Determination of the biaxial strain in the (001) plane that yields a prescribed mean nearest-neighbour distance in In5As3N2 (C2)

For In5As3N2 (C2), the biaxial strain in the (001) plane giving a mean nearest-neighbour distance of 2.293 Å within 0.001 Å is searched for, using LDA as implemented in SIESTA. The settings considered here are restricted to -1.5, -1, -0.5 and 0 %.

Starting at -0.5 %, the calculation gives 2.301 Å.
It is known that stretching a crystal usually moves its atoms apart. With the current value too high, the calculation was therefore repeated at -1.5 %, which yielded 2.294 Å.
With this value, the target of 2.293 Å is met within the tolerance, so the search was ended after two runs.